Goal: the biaxial strain in the (001) plane at which HfSi2GeSn2N8 (Pm) has a mean nearest-neighbour distance of 1.8210 Å, within 0.0007 Å. Calculations with LDA in the unnamed code. Choice of setting is restricted to -1.6, -0.8, 0, +0.8 and +1.6 %.

At 0 % the result is 1.8278 Å. Value too high. Because stretching a crystal usually moves its atoms apart, the search moves to −0.8 %. Result: 1.8245 Å. By a linear estimate the target lies at about −1.65 %. Next run at −1.6 %, the nearest setting: 1.8213 Å. −1.6 % meets the target: 1.8213 Å, against 1.8210 Å, after three runs.